# Volume per atom of Pd8SiGe3 (Pmm2) as a function of pressure

For Pd8SiGe3 (Pmm2), the pressure that gives a volume per atom of 14.49 Å³ within 0.06 Å³ is determined with MACE-MPA-0, using MACE. Only the settings 0, 4, 8 and 16 GPa are available for runs.

The first run, at 4 GPa, gives 14.78 Å³. The value obtained so far is too high. Since pressure lowers the volume per atom, 8 GPa was run next, and 14.46 Å³ was obtained. The target of 14.49 Å³ is thereby met within the tolerance. No further runs are needed.